This search covers 12 crystals that contain titanium. The target is a quasiparticle mass enhancement of 1.21, within 0.01. PBEsol+DMFT calculations in w2dynamics are run for one candidate at a time. Before these calculations, all structures had been relaxed with r2SCAN. The DMFT results are for the paramagnetic state at 600 K.

For each candidate, the maximum lasting d-shell moment is already available from earlier calculations. These values are collected in the following table.

```
candidate    structure  max. lasting moment of a d shell (μB)
TiTaSi2C4         P3m1                                   0.03
ZrHfTiN3          P3m1                                   0.11
Ti3CN2            Immm                                   0.09
Ba3Ti2TaO9       P-3m1                                   0.21
MgTiPt2         P4/mmm                                   0.28
Ti4CO           I4_1md                                   0.10
Ti4CN2           I-4m2                                   0.18
Ti3AlC2       P6_3/mmc                                   0.07
TiAl2W5          P-4m2                                   0.10
TiNiSiGe        Pmn2_1                                   0.04
TiAl3         P6_3/mmc                                   0.21
Ti2Pd3MoGe3       Amm2                                   0.30
```

Earlier results for crystals that contain titanium show that those with a larger maximum lasting d-shell moment mostly have a larger quasiparticle mass enhancement. This trend guides the choice of candidates.

The first candidate is Ba3Ti2TaO9. Its quasiparticle mass enhancement comes out as 1.34. The result exceeds the target. So we choose Ti4CO, whose maximum lasting d-shell moment is smaller at 0.10 μB. Its result is 1.20. The tolerance is met by this crystal. The search took two runs in total.